The task is to pick out, from 10 crystals of three elements, a crystal whose transverse speed of sound is 2.6 km/s within 0.1 km/s. Candidates are run one after another with GFN1-xTB in tblite 0.8.0. Table of mean nearest-neighbour distances for the candidates, taken from earlier calculations:

\begin{tabular}{lrr}
\hline
candidate & structure & mean nearest-neighbour distance (Å) \\
\hline
Al2AsP & Pm & 2.3855 \\
SiGe5C2 & P-42m & 2.2226 \\
SiGe3Sn2 & P3m1 & 2.5302 \\
SiGe4Sn3 & P-43m & 2.5162 \\
B4AsP3 & P-43m & 1.9919 \\
SiGe3Sn2 & Cmc2\_1 & 2.4905 \\
Si6SnPb & P-42m & 2.4823 \\
TiVC2 & Imma & 2.0701 \\
Ag4BrCl3 & P-43m & 2.6375 \\
Al6As5P & P3m1 & 2.4033 \\
\hline
\end{tabular}

In earlier results for crystals of three elements, a lower transverse speed of sound was mostly found together with a larger mean nearest-neighbour distance. This steers the choice. First candidate: TiVC2, transverse speed of sound 4.7 km/s. Too high, so next a crystal with a larger mean nearest-neighbour distance: Al2AsP (mean nearest-neighbour distance 2.3855 Å), which gives 3.3 km/s. From a linear estimate the target should lie at a mean nearest-neighbour distance of about 2.5432 Å. The nearest candidate still untried is SiGe3Sn2 (P3m1), at 2.5302 Å, which gives 1.9 km/s. Linear estimate from the last two results: target near a mean nearest-neighbour distance of 2.4578 Å. Closest remaining candidate is Si6SnPb (2.4823 Å). Result: 2.7 km/s. Match found: this is the crystal that was looked for. Search closed.